At which strain along [0001] under uniaxial stress does TaSi2C3 (P3m1) reach a density of 6.47 g/cm³, within 0.01 g/cm³? We answer this with PET-OMAD-S calculations in UPET. The available settings are -1.5, 0, +1.5 and +3 %, and runs are limited to these.

We start at 0 % and obtain 6.52 g/cm³. So far the result is too high. Given that stretching a crystal usually lowers its density, +1.5 % is the natural next step, and it gives 6.47 g/cm³. The target of 6.47 g/cm³ is thus met within the tolerance after two runs.